At which strain along [001] under uniaxial stress does the uniaxial stress of GaBi (zinc blende) come to 0.6 GPa, within 0.1 GPa? Calculations with PBEsol in CP2K give the answer. Keep in mind that runs exist for -1.6, -0.8, +0.8 and +1.6 % only.

The search begins with a run at -0.8 %. The result is -0.3 GPa. At this point the result is too low. It is known that more stretching needs more tensile stress. The search therefore continues with +0.8 %, and the value becomes 0.3 GPa. The last two runs, joined by a straight line, point to about +1.60 %. The nearest available setting is +1.6 %. It gives 0.6 GPa. That is close enough to the target of 0.6 GPa, and the search ends after three runs.